This study searches for the biaxial strain in the (100) plane that brings the density of ZnCdMo2O8 (P2) to 5.812 g/cm³, to within 0.007 g/cm³, using PBEsol calculations in VASP. Only the settings -0.8, 0, +0.8 and +1.6 % were available for the runs.

We start at 0 %, where the calculation yields 5.901 g/cm³.

At this point the result is too high. It is known that stretching a crystal usually lowers its density. This points the search toward +1.6 %, where the value is 5.808 g/cm³.

The result lies within the tolerance, and the search is complete after two runs.

An interpolation between the calculated points places the exact value of 5.812 g/cm³ at about +1.531 %.